## The maximum zone-centre phonon frequency without LO shift of BN (zinc blende) as a function of the shear strain between [110] and [001]

At what shear strain between [110] and [001] does the maximum zone-centre phonon frequency without LO shift of BN (zinc blende) come to 1106.41 cm⁻¹, within a tolerance of 2.00 cm⁻¹? This is settled by calculations at the LDA level in CP2K 2026.2. Calculations are, however, available only at 0, +0.75, +1.5 and +2.25 %, so the answer must be drawn from these settings alone.

We begin at 0 %, which gives 1076.69 cm⁻¹.

+0.75 % is taken next, because the first run, made at the outermost setting, returned a value that was too low and so left only one direction open. The value at +0.75 % is 1087.06 cm⁻¹.

Taking the last two results to lie on a straight line gives an estimate of about +2.15 %, and the run is made at the nearest available setting, +2.25 %. It gives 1106.93 cm⁻¹.

This agrees with the target of 1106.41 cm⁻¹ to within the tolerance, and the search ends after three runs.